Screening crystals that contain cadmium for a given band gap

To find which of 10 crystals that contain cadmium has a band gap within 0.1 eV of 1.2 eV, I calculated the candidates in turn with r2SCAN+D3(BJ), using VASP. Before these calculations I had relaxed the crystal structures with PBEsol.

For guidance I used the known mean atomic mass of each candidate, given in this table.

```
candidate           mean atomic mass (u)
MgCd3O4 (Amm2)                        53
Cd6Te2SeS3 (P3m1)                     92
Be2Cd3TeS4 (I-4m2)                    61
CaCdSn (P-62m)                        90
Cd5SnSe4S2 (P3m1)                     88
CsRbCd8As6 (P2/m)                     98
Zn3CdO4 (P3m1)                        47
CaCdPb (P-62m)                       120
K4CdP2 (R-3m)                         47
Li2CdAg (F-43m)                       59
```

For crystals that contain cadmium, previous results suggest that a higher mean atomic mass tends to mean a smaller band gap, and I picked candidates accordingly. I started with CaCdSn, whose band gap came out at 0.0 eV. Too low. Next I took K4CdP2, whose mean atomic mass is lower (47 u), and got 1.2 eV. So this is the crystal I was looking for, and I stopped after two runs.